## AlCuAsCl (R3m): minimum direct gap controlled by biaxial strain in the (0001) plane

The aim was to find the biaxial strain in the (0001) plane for which the minimum direct gap of AlCuAsCl (R3m) equals 1.401 eV within 0.010 eV. All runs used r2SCAN in VASP. Structural relaxation had been carried out beforehand using PBEsol. Calculations are available only at the following settings: -2.4, -1.2, 0, +1.2 and +2.4 %.

We began at -1.2 %, which yields 1.485 eV. This is too high, and since the direction of change is not yet known, a second run was made at 0 %. It gives 1.547 eV. The straight line through the last two points meets the target at roughly -2.8 %. We therefore ran -2.4 %, the nearest available setting, and obtained 1.399 eV. This lies within the tolerance of the target value, and the search therefore stops here.